Worked exercise: using PBE+D3 in GPAW, determine the number of layers for which the minimum direct gap of SnS2 (P6_3mc) equals 1.844 eV to within 0.020 eV. All geometries were taken from earlier relaxations with PBE+D3(BJ). We are restricted to the settings 1, 2, 3 and 4 layers, since runs are possible at these and at no others.

The opening run is made at 2 layers, and it returns 1.682 eV. The value is below the target. One run alone does not show the direction to move in, so we try 1 layer next and obtain 1.843 eV. The run at 1 layer, giving 1.843 eV, satisfies the condition, and the search ends after two runs.